At which biaxial strain in the (0001) plane does the volume per atom of InN (wurtzite) reach 15.39 Å³, within 0.02 Å³? Calculations with PET-OMAD-S in UPET are used to find out. The available settings are limited to -0.75, 0, +0.75 and +1.5 %.

Run one is at +0.75 % and comes out at 15.67 Å³.

The value so far is too high. Since stretching a crystal usually gives it more volume, the next run uses 0 %, which gives 15.53 Å³.

A linear estimate from the last two runs points to about -0.75 %. The closest setting we can use is -0.75 %, and it gives 15.39 Å³.

That is within tolerance of the target, so the search stops here after three runs.